The pressure is varied until the lattice parameter a of TiMoN2 (P-6m2) equals 2.839 Å to within 0.001 Å. Each run is a calculation with PET-OMat-S in UPET. The set of admissible settings is restricted to 0, 3, 6 and 9 GPa.

A first calculation is carried out at 0 GPa. It gives 2.865 Å. At this stage the result is too high. It is known that pressure usually shortens the lattice parameters. The search therefore moves to 6 GPa, where the calculated value is 2.847 Å.

The straight line through the two latest results crosses the target at about 8.7 GPa. Accordingly, the next run is made at 9 GPa, the closest available setting. It gives 2.839 Å. As this lies within the tolerance, the search terminates here.